The search covers 11 films that contain aluminium and seeks an electron affinity of 3.411 eV, within 0.100 eV. The electron affinity of each candidate is calculated separately with r2SCAN+D3(BJ)-ATM in the unnamed plane-wave code. Earlier calculations provide the band gap for all candidates. These values are collected below.

| candidate | crystal structure | film | band gap (eV) |
|---|---|---|---|
| AlGa4InN6(010) | Cm | 4.9 Å | 1.60 |
| SrAlGaSe4(100) | P4/nbm | 7.7 Å | 2.90 |
| Al2GaInN4(100) | I-4 | 11.4 Å | 0.63 |
| ZnAlPS(11-20) | R3m | 13.4 Å | 2.17 |
| K2NaAlF6(110) | Fm-3m | 8.6 Å | 6.32 |
| AlGaInP3(11-20) | P3m1 | 4.0 Å | 2.31 |
| ScAlN2(110) | P4/mmm | 10.7 Å | 1.73 |
| Al3InBAs5(11-20) | R3m | 5.9 Å | 0.29 |
| AlGa3As2P2(010) | Cm | 3.9 Å | 2.08 |
| AlCuSe2(110) | I-42d | 10.0 Å | 1.48 |
| ZnAlNO(100) | Pca2_1 | 8.2 Å | 2.25 |

Among films that contain aluminium, a larger band gap mostly goes with a smaller value of electron affinity, according to earlier results. The search makes use of this. The first candidate is AlGa3As2P2(010), with an electron affinity of 3.648 eV. To bring the value down, the next candidate is AlGaInP3(11-20), with a larger band gap of 2.31 eV. Its result is 3.606 eV. Because the result is too high, SrAlGaSe4(100) is calculated next. Its band gap of 2.90 eV is larger, and it yields 3.504 eV. This crystal matches the target 3.411 eV, so the search stops here after three runs.